**A search among crystals that contain selenium for a prescribed quasiparticle mass enhancement**

Calculations with PBEsol+DMFT in w2dynamics 1.1.5 on the bands of Quantum ESPRESSO 7.5 are used to identify which of 11 crystals that contain selenium has a quasiparticle mass enhancement of 1.463, within 0.010. The candidates are treated one at a time. All values refer to crystal structures that had been relaxed with r2SCAN in an earlier step. The calculations assume a paramagnet at 600 K.

For each candidate, the maximum lasting d-shell moment has been obtained in earlier calculations. These values are as follows.

| candidate | max. lasting moment of a d shell (μB) |
|---|---|
| NbSe (NiAs type) | 0.2 |
| VGaSe2 (R-3m) | 0.5 |
| PdPt3Te5Se3 (R3) | 0.0 |
| TiSe2 (P4_2/mnm) | 0.1 |
| Ti5Se4 (I4/m) | 0.2 |
| Nb2Se5 (C2/m) | 0.1 |
| RuSe4 (C2/m) | 0.0 |
| TiSe (WC type) | 0.1 |
| PdTeSe (P3m1) | 0.0 |
| Ba3CaRu2Se9 (P-3m1) | 0.2 |
| Nb2SeS (Pmm2) | 0.1 |

Within crystals that contain selenium, earlier results show a larger quasiparticle mass enhancement mostly accompanying a larger maximum lasting d-shell moment, which guides the selection. For Ba3CaRu2Se9, the first candidate, the calculated quasiparticle mass enhancement is 1.077. As the value falls short of the target, the next candidate is chosen with a larger maximum lasting d-shell moment. This is VGaSe2 (0.5 μB), which yields 1.462. Having reached the target after two runs, the search ends with this crystal.